Which of 8 films with (110) faces has an electron affinity of 4.140 eV, within 0.040 eV? Electron affinity is calculated one candidate at a time with PBE+D4 in CP2K. Geometries come from an earlier relaxation with PBEsol. The band gap of each candidate is known from earlier calculations.

| candidate | crystal structure | film | band gap (eV) |
|---|---|---|---|
| NaCl(110) | rock salt | 4.0 Å | 4.489 |
| InP(110) | zinc blende | 18.7 Å | 1.001 |
| GaB2As3(110) | Cmc2_1 | 5.4 Å | 0.734 |
| GaP(110) | zinc blende | 11.5 Å | 1.136 |
| InAs(110) | zinc blende | 10.8 Å | 0.672 |
| AlCuTe2(110) | I-42d | 4.2 Å | 1.778 |
| AlSb(110) | zinc blende | 17.4 Å | 0.657 |
| ZnCdTe2(110) | I-42d | 8.9 Å | 1.716 |

For films with (110) faces, earlier results link a larger band gap mostly to a smaller electron affinity, which guides the next choice.

The first candidate, GaB2As3(110), gives 4.345 eV.

This is too high, so a crystal with a larger band gap is taken next: InP(110), whose band gap is 1.001 eV. It gives 4.284 eV.

By a straight line through the last two points, the target lies near 1.631 eV in band gap. ZnCdTe2(110) (1.716 eV) is nearest and gives 3.177 eV.

The last two results, joined by a straight line, reach the target at a band gap of approximately 1.094 eV. The next candidate is therefore GaP(110) (1.136 eV), giving 4.162 eV.

That meets the target. The search ends with this crystal after four runs.